### The thickness of a film with (010) faces at which AlGaSbAs (Cm) reaches a target ionisation energy

We determine the thickness of a film with (010) faces at which AlGaSbAs (Cm) has an ionisation energy of 5.236 eV. The tolerance is 0.030 eV. Calculations use HSE06@PBE as implemented in GPAW 26.7.0. All structures had been relaxed with PBE before these calculations. Calculations are available only at 4.2, 6.3, 8.4 and 10.5 Å.

We start at 4.2 Å. This gives 5.706 eV.

A value that is too high results from the first, extreme setting. Only the settings on one side stay in play. 8.4 Å follows and gives 5.224 eV.

It matches 5.236 eV within the tolerance. The search ends after two runs.